Search among crystals that contain tellurium for a given minimum direct gap

Among 12 crystals that contain tellurium, a crystal with a minimum direct gap of 1.370 eV is sought, within a tolerance of 0.090 eV. Each candidate is calculated in turn, with PBE in Quantum ESPRESSO 7.5. The crystal structures were relaxed beforehand with PBEsol. The following table gives the known mean atomic mass of each candidate.

```
candidate    structure  mean atomic mass (u)
Y8Te3SO8        P4/mmm                    63
NaSbTe2           R-3m                   100
Ba2TeSeO6           Pm                    58
Pb2TeS            R-3m                   144
Zn3CdTe4            Pm                   102
ZnCd4Te3Se2       Imm2                   106
MgTe          wurtzite                    76
Sr2PdTeO6         I4/m                    51
BeTe          wurtzite                    68
Be4TeO7          F-43m                    23
NbCu3Te4         P-43m                    99
MgZn4CdTe6          C2                    97
```

In earlier work on crystals that contain tellurium, crystals with a higher mean atomic mass have mostly shown a smaller minimum direct gap. The next candidate is chosen with this in mind. The search began with MgTe. Its minimum direct gap came out as 2.517 eV. The result exceeds the target. The next candidate is therefore Zn3CdTe4, whose mean atomic mass is higher at 102 u. Its result was 1.042 eV. Drawing a straight line through the previous two results pointed to a mean atomic mass of about 96 u. Among those left, MgZn4CdTe6 (97 u) was closest. Its result was 1.316 eV. The result matches the target of 1.370 eV, so this is the crystal that was looked for. The search took three runs.